We are given 12 crystals of three elements. We look for one whose minimum direct gap equals 4.712 eV to within 0.200 eV. Each candidate is calculated separately with HSE06 in VASP. The geometries used here come from an earlier relaxation with r2SCAN. The mean atomic mass of each candidate is already known. It is listed below.

```
candidate  structure  mean atomic mass (u)
AgGaS2          R-3m                 60.43
AlBiO3           R3m                 56.79
LiAlSe2          R3m                 47.97
AlB2N3            Cc                 15.10
Sn2SO3          R-3m                 52.91
LiBiTe2         R-3m                117.78
Cs2TeCl6       Fm-3m                 67.35
Sc2GeTe4       I-4m2                 96.13
ZrHf3O8         Pmmm                 62.89
Lu2H2C         I-4m2                 72.79
PtSnS4          P2/m                 73.67
Be2SeS         I-42d                 32.26
```

We can use a trend found in earlier results for crystals of three elements. In these crystals, the minimum direct gap is mostly smaller where the mean atomic mass is higher. That guides our choice.

A first calculation for Lu2H2C yields a minimum direct gap of 2.137 eV.

The last result lies below the target. We pick Be2SeS, since its mean atomic mass of 32.26 u is lower. Its result is 3.718 eV.

The result falls short of the target. The next candidate should have a lower mean atomic mass. We take AlB2N3, whose mean atomic mass is 15.10 u, and obtain 4.788 eV.

The value matches the target within the tolerance. This crystal is the one sought, found after three runs.